For CuAg3Br2Cl2 (R-3m), we look for the pressure at which the change in volume per atom comes to -2.938 %, allowing 0.200 % either way. We use GFN1-xTB in tblite for each calculation. We can only run the calculations at the following settings: 1, 2, 3 and 4 GPa. Values in between are not available.

At 4 GPa, the first calculation gives -5.490 %. Here is what we know so far: the first run used the end of the range, and its value is too low. The remaining settings all lie on one side of it. Trying 3 GPa next, we get -4.249 %. If we draw a straight line through the last two results, it hits the target at about 1.9 GPa. We run the nearest available setting, 2 GPa, and get -2.927 %. We have hit the target of -2.938 % closely enough, so no more runs are needed. In total the search took three runs.